Calculations with PBEsol in VASP were used to establish the biaxial strain in the (001) plane at which La2CoCuSb4 (P-4m2) attained a density of 7.62 g/cm³, with a tolerance of 0.01 g/cm³. The grid of settings comprised -1.5, -0.75, 0, +0.75 and +1.5 % only.

At −0.75 %, the initial calculation yielded 7.80 g/cm³. The run so far had given a value that was too high. The next setting, 0 %, was taken on the side indicated because stretching a crystal usually lowers its density. It yielded 7.75 g/cm³. According to a linear estimate based on the last two runs, the target lay at about +1.95 %. The next run was therefore made at +1.5 %, giving 7.63 g/cm³. The result met the target of 7.62 g/cm³ within the tolerance, so no further runs were made.